# Electron affinity of AgBr (rock salt) as a function of thickness of a film with (001) faces

For AgBr (rock salt), the thickness of a film with (001) faces is varied until the electron affinity reaches 4.199 eV, within 0.005 eV. Each value comes from r2SCAN in GPAW 26.7.0. Structure relaxation was done earlier, with PBE. Only the settings 5.8, 8.8, 11.7 and 14.6 Å are available for runs.

The search begins at 11.7 Å, with a result of 4.294 eV. The result lies above the target. To find the direction, a second run at 8.8 Å follows, giving 4.245 eV.

Still short of the target, so we continue in the same direction to 5.8 Å and get 4.199 eV. With this result inside the tolerance, the search is complete.